Here are 10 crystals of space group P3m1 that contain nitrogen. We want one whose mean nearest-neighbour distance comes to 2.0832 Å, within 0.0100 Å. Candidates are calculated one after another with MACE-MPA-0 in MACE. The mean atomic mass of each candidate is known in advance, as the table shows:

| candidate | mean atomic mass (u) |
|---|---|
| Sc4AlBN6 | 25.1 |
| Al3Ga2InN6 | 34.9 |
| Ga3AlN4 | 36.5 |
| HfMoCN | 75.1 |
| AlGa2N3 | 34.7 |
| Al3InAs2N2 | 46.7 |
| AlGa2SbAs2N2 | 58.3 |
| Sc2Al3BN6 | 22.1 |
| HfWCN | 97.1 |
| HfCrCN | 64.1 |

In earlier results for crystals of space group P3m1 that contain nitrogen, those with a higher mean atomic mass mostly had a larger mean nearest-neighbour distance. This rule shapes which candidate comes next.

Starting with Sc4AlBN6, we get 1.9132 Å. The result is too low. The next pick is AlGa2SbAs2N2, with a higher mean atomic mass of 58.3 u. It returns 2.1143 Å. A straight line through the last two results puts the target at a mean atomic mass of about 53.2 u. Of the candidates left, Al3InAs2N2 comes nearest, at 46.7 u. It gives 2.0811 Å. This crystal is the one the search was looking for.